Calculations with PBEsol in Quantum ESPRESSO are used to find out at which biaxial strain in the (0001) plane the density of Be (hcp) equals 1.970 g/cm³, to within 0.006 g/cm³. The set of settings for which runs can be carried out is fixed to -1.6, -0.8, 0, +0.8 and +1.6 %.

The starting point is +1.6 %, and the result there is 1.852 g/cm³. The next setting follows from the fact that stretching a crystal usually lowers its density. Since the value so far is too low, the run is made at +0.8 %, and the result is 1.881 g/cm³. From the last two runs, a linear estimate puts the target at about -1.66 %. The run is made at -1.6 %, the nearest available setting, and gives 1.971 g/cm³. With this result inside the tolerance, the workflow stops, having used three runs in total.